Calculations with PET-OMAD-S in UPET 0.3.1 are used to determine the strain along a shortest lattice vector under uniaxial stress at which the film height of BiSbSe3 (single layer) equals 6.83 Å, within 0.01 Å. Runs can be performed at -2, -1, 0, +1 and +2 %, and at no other setting.

A first calculation at 0 % gives 6.89 Å. Being too high, and with the direction not yet known from one run, the result calls for a second run at +2 %. This gives 6.83 Å. The result agrees with the target of 6.83 Å within the tolerance, so no further runs were made.